Looking among crystals that contain antimony for one with a given shear modulus

The aim is to find, among 14 crystals that contain antimony, a crystal whose shear modulus is 24.0 GPa to within 2.0 GPa. Each candidate is calculated in turn with PET-OMat-S+D3(BJ) using UPET 0.3.1. Here are the values of mean nearest-neighbour distance for the candidates, all from earlier calculations:

| candidate | mean nearest-neighbour distance (Å) |
|---|---|
| Y3Al3Sb2N8 (Pm) | 2.003 |
| Ga3SbAsP (Cm) | 2.439 |
| TaNbSb2 (P1) | 2.773 |
| Sb4Te4SeS (Pm) | 2.884 |
| InSb (zinc blende) | 2.838 |
| Al4Ga2Sb4AsP (P3m1) | 2.532 |
| BiSb3Te6 (R-3m) | 3.041 |
| Ga4SbAsP2 (Pm) | 2.407 |
| Ga5InSb6 (P3m1) | 2.674 |
| Al4GaInSb2As4 (Cm) | 2.503 |
| Al4SbAsP2 (Pm) | 2.412 |
| TaRuSb (half-Heusler) | 2.655 |
| Bi4Sb4Te3Se3S6 (Pm) | 2.806 |
| GaIn4Sb3As2 (Cm) | 2.636 |

Among crystals that contain antimony, earlier results indicate that a larger mean nearest-neighbour distance usually goes with a lower shear modulus. That trend is used to guide the search.

The search begins with Ga4SbAsP2, for which the shear modulus is 38.5 GPa. That is too high, so the next candidate should have a mean nearest-neighbour distance that is larger: TaRuSb, with 2.655 Å. It gives 58.9 GPa. For TaRuSb the value went the wrong way despite the rule of thumb, which shows that the mean nearest-neighbour distance alone does not decide the outcome. Even so, the search goes on. As the result lies above the target, the search continues with BiSb3Te6, where the mean nearest-neighbour distance is larger at 3.041 Å, and obtains 15.7 GPa. Following a linear estimate based on the last two results, a mean nearest-neighbour distance near 2.967 Å should hit the target. Among the candidates left, Sb4Te4SeS (2.884 Å) is nearest and gives 18.8 GPa. Being too low, this calls for a candidate with a mean nearest-neighbour distance that is smaller. Bi4Sb4Te3Se3S6, at 2.806 Å, gives 17.0 GPa. This is a step away from the target for Bi4Sb4Te3Se3S6, which the rule of thumb did not predict, so the mean nearest-neighbour distance is not the whole story. The search continues with the remaining candidates. Being too low, this calls for a candidate with a mean nearest-neighbour distance that is smaller. Ga5InSb6, at 2.674 Å, gives 24.9 GPa. Since this meets the target value 24.0 GPa, the search is finished.